# Locating the share of P replaced by As at which MgGeP2 (I-42d) reaches a target formation energy

For MgGeP2 (I-42d), we vary the share of P replaced by As until the formation energy matches −0.2323 eV/atom within 0.0030 eV/atom. All runs use PBEsol in the unnamed plane-wave code. The available settings are limited to 0, 25, 50, 75 and 100 %.

Our starting point is 50 %, with a result of −0.2610 eV/atom. The value falls short of the target. To find the direction, we run a second calculation at 25 %, which gives −0.2795 eV/atom.

The last two runs define a straight line that meets the target at about 89 %. We therefore calculate at 100 %, the nearest option, which gives −0.2320 eV/atom. This lies within the tolerance of the target, and the search ends here.